The question here is at which strain along [001] under uniaxial stress the volume per atom of Al3In3Sb4As2 (Cm) comes within 0.02 Å³ of 30.86 Å³. I answered it with PBE calculations in VASP. Only the settings 0, +0.75, +1.5 and +2.25 % are open to calculation here.

A first calculation at +2.25 % gives 31.17 Å³. So far the value is too high. Since stretching a crystal usually gives it more volume, I moved to +1.5 %, which gives 31.07 Å³. Drawing a straight line through the last two points puts the target at about −0.07 %. At 0 %, the closest available setting, the result is 30.86 Å³. That result lies close enough to the target of 30.86 Å³, and the search stops after three runs.